# Which of the crystals of space group Cmc2_1 has the wanted maximum zone-centre phonon frequency without LO shift

Question: which of 8 crystals of space group Cmc2_1 has a maximum zone-centre phonon frequency without LO shift of 917.50 cm⁻¹, within 10.00 cm⁻¹? The maximum zone-centre phonon frequency without LO shift is calculated with HSE06 in the unnamed code, one candidate at a time. Known mean nearest-neighbour distances of the candidates, from earlier calculations:

```
candidate  mean nearest-neighbour distance (Å)
LuTaO4                                   1.989
ScTaO4                                   1.950
Ga3AsN2                                  2.050
Ga3PN2                                   2.031
MoP2                                     2.256
Cu2SiS3                                  2.175
YTaO4                                    1.993
Ga3SbN2                                  2.095
```

For crystals of space group Cmc2_1, a larger mean nearest-neighbour distance has mostly gone with a lower maximum zone-centre phonon frequency without LO shift in earlier results, and the choice follows this.

The first candidate is Ga3AsN2. Its maximum zone-centre phonon frequency without LO shift comes out as 617.65 cm⁻¹. Since the value is too low, the next candidate has a smaller mean nearest-neighbour distance: ScTaO4, with 1.950 Å. Result: 987.91 cm⁻¹. Linear estimate from the last two results: mean nearest-neighbour distance about 1.969 Å. The nearest remaining candidate, LuTaO4 at 1.989 Å, gives 938.09 cm⁻¹. The last two results give a linear estimate of about 2.005 Å for the mean nearest-neighbour distance. Among the rest, YTaO4 (1.993 Å) is nearest. It gives 916.64 cm⁻¹. The search is over: this is the crystal sought. Total: four runs.